The strain along [1-100] under uniaxial stress at which WSe2 (P6_3/mmc) reaches the wanted transverse strain

For WSe2 (P6_3/mmc), we want a transverse strain of -0.19 % (within 0.03 %) and ask which strain along [1-100] under uniaxial stress gives it. Calculations with PBE+D3(BJ) in GPAW 26.7.0 were used to find out. Our choice was restricted to the settings we could actually run, which were -1.6, -0.8, +0.8 and +1.6 %.

The run at +1.6 % comes out at -0.26 %. So far the value is too low. We know that a crystal that is stretched in one direction usually shrinks across it, so the next step was -0.8 %, which gave 0.13 %. Drawing a straight line through the last two results puts the target near +1.17 %, so we ran the closest available setting, +0.8 %, and got -0.13 %. Neither +0.8 % nor +1.6 % gets within the tolerance of the target, even though -0.19 % lies between their results and no setting lies between them. The best we have is +0.8 % at -0.13 %. Interpolating linearly gives an estimate of about +1.17 %.

Here are all of the runs from this section, listed in the order they were carried out.

| strain (%) | transverse strain (%) |
|---|---|
| 1.6 | -0.26 |
| -0.8 | 0.13 |
| 0.8 | -0.13 |